Tuning the lattice parameter a of Y4SiO8 (C2/m) by pressure

Search for the pressure that brings the lattice parameter a of Y4SiO8 (C2/m) to 13.74 Å, within 0.01 Å, using SevenNet-l3i5 calculations in SevenNet 0.13.0. We are restricted to 0, 1.5, 3 and 6 GPa. Any other setting cannot be run.

At 1.5 GPa the result is 13.80 Å. As the value is too high and pressure usually shortens the lattice parameters, the search moves to 3 GPa. This gives 13.74 Å. That meets the target of 13.74 Å within tolerance. No further runs needed.